Which of 12 point defects in crystals that contain tin has a defect formation energy of 3.7 eV, within 0.4 eV? To find out, we calculate the defect formation energy of one candidate after another with PBEsol in GPAW 26.7.0. Previous calculations have established the maximum shift of a host atom of each candidate. These values are collected here.

```json
[
  {"candidate": "Si2GeSn", "crystal structure": "Pmm2", "defect": "Sn interstitial, cell of 33 atoms", "max. shift of a host atom (Å)": 2.323},
  {"candidate": "GeSn2C", "crystal structure": "R3m", "defect": "Sn-on-Ge antisite, cell of 28 atoms", "max. shift of a host atom (Å)": 0.146},
  {"candidate": "Ge3SnO8", "crystal structure": "Immm", "defect": "Ge vacancy (site 2 of 2), cell of 35 atoms", "max. shift of a host atom (Å)": 0.208},
  {"candidate": "Si3Ge2Sn", "crystal structure": "P3m1", "defect": "Ge-on-Sn antisite, cell of 24 atoms", "max. shift of a host atom (Å)": 0.139},
  {"candidate": "Si3Ge4Sn", "crystal structure": "Pmm2", "defect": "Ge vacancy (next to 4 Si), cell of 31 atoms", "max. shift of a host atom (Å)": 0.495},
  {"candidate": "Sn2Pb2SeS3", "crystal structure": "Cm", "defect": "S-on-Se antisite, cell of 32 atoms", "max. shift of a host atom (Å)": 0.070},
  {"candidate": "Si14GeSn", "crystal structure": "P-42m", "defect": "Cu interstitial, cell of 33 atoms", "max. shift of a host atom (Å)": 0.072},
  {"candidate": "Si3GeSn2N8", "crystal structure": "Pm", "defect": "Si vacancy (site 3 of 3), cell of 27 atoms", "max. shift of a host atom (Å)": 0.981},
  {"candidate": "SiSnC2", "crystal structure": "P3m1", "defect": "C vacancy (site 4 of 6), cell of 35 atoms", "max. shift of a host atom (Å)": 0.146},
  {"candidate": "SiGe7Sn4", "crystal structure": "P3m1", "defect": "Ge-on-Sn antisite (site 1 of 4), cell of 36 atoms", "max. shift of a host atom (Å)": 0.161},
  {"candidate": "CdCu2SnS4", "crystal structure": "I-42m", "defect": "Sn interstitial, cell of 33 atoms", "max. shift of a host atom (Å)": 1.907},
  {"candidate": "Ge4Sn", "crystal structure": "Imm2", "defect": "Ge vacancy (site 5 of 5), cell of 29 atoms", "max. shift of a host atom (Å)": 0.559}
]
```

In earlier results for point defects in crystals that contain tin, crystals with a larger maximum shift of a host atom were mostly found to have a higher defect formation energy. This is taken into account when selecting the next candidate.

For the Si vacancy in Si3GeSn2N8, the first crystal calculated, the result is 9.7 eV.

To bring the value down, we go to a smaller maximum shift of a host atom. The candidate the S-on-Se antisite in Sn2Pb2SeS3, at 0.070 Å, gives -0.1 eV.

From a linear estimate through the last two results, the target lies near a maximum shift of a host atom of 0.423 Å. The closest remaining candidate is the Ge vacancy in Si3Ge4Sn, at 0.495 Å, which gives 3.5 eV.

This is the crystal that was looked for, so the search ends here.